**Finding the pressure at which ZrNb3Al2C2 (P3m1) reaches a set lattice parameter a**

Problem: at which pressure does the lattice parameter a of ZrNb3Al2C2 (P3m1) reach 3.1198 Å, within 0.0030 Å? Calculations with r2SCAN in VASP answer this. Results can be obtained for 0, 1.5, 3 and 6 GPa, and for no other settings.

The first run, at 6 GPa, gives 3.1132 Å.

Known from physics: pressure usually shortens the lattice parameters. With the current value too low, the search moves to 1.5 GPa and obtains 3.1380 Å.

The target lies between the results at 1.5 GPa and 6 GPa, so 3 GPa, between the two, comes next and gives 3.1294 Å.

Neither 3 GPa nor 6 GPa gives a result within the tolerance, although the target of 3.1198 Å lies between them and no setting exists in between. The nearer one is 6 GPa, which gives 3.1132 Å. Interpolating linearly, the target would be reached at about 4.8 GPa.